Share of C replaced by B as a control on the lattice parameter a of NbV2C3 (P-3m1)

Which share of C replaced by B gives NbV2C3 (P-3m1) a lattice parameter a of 3.0783 Å, within 0.0050 Å? We answer this with PBE calculations in VASP. Here the calculation accepts only a few settings, namely 0, 33.3, 66.7 and 100 %.

Our first setting is 100 %. It gives 3.1261 Å.
Our first choice is the setting at one end of the range, and the result is too high. Only one side is left to search. We continue with 66.7 %, which gives 3.0817 Å.
We stop here: 66.7 % gives 3.0817 Å, close enough to 3.0783 Å, and the search takes two runs.